Which of 15 crystals with the cubic perovskite structure has a lattice parameter a of 4.07 Å, within 0.05 Å? Candidates are calculated one at a time, using PBE in VASP 6.6.1.

Below, each candidate appears with its known mean atomic mass.

```
candidate,mean atomic mass (u)
CaTiSe3,64.97
PtWS3,95.02
SrHfO3,62.82
GeSnTe3,114.83
PtRhSe3,106.98
VCuSi3,39.75
PdPtRu3,120.94
LiCrF3,23.19
CuBiH3,55.11
CrInF3,44.76
CsSnI3,126.46
TiBrF3,36.95
YWF3,65.95
MnCrSe3,68.77
YbAuS3,93.24
```

The choice is guided by earlier results for crystals with the cubic perovskite structure. There, a higher mean atomic mass usually means a larger lattice parameter a. First up: CaTiSe3, with a calculated lattice parameter a of 4.99 Å. The value lies above the target. A candidate with a lower mean atomic mass is needed. LiCrF3, at 23.19 u, gives 4.09 Å. This is the crystal that was looked for. The search took two runs.